At which thickness of a film with (11-20) faces does the electron affinity of Zn3CdSe2S2 (P3m1) come to 3.86 eV, within 0.03 eV? We answered this with PBE calculations in the unnamed code. Only 4, 6, 8 and 10 Å are available as settings for the runs.

A first calculation at 8 Å yields 3.97 eV. Since the result is too high, we tried 4 Å to see the trend. It gives 3.51 eV. The results at 4 Å and 8 Å bracket the target. A run at 6 Å, between them, gives 3.86 eV. The result is close enough to 3.86 eV, so no further runs were needed.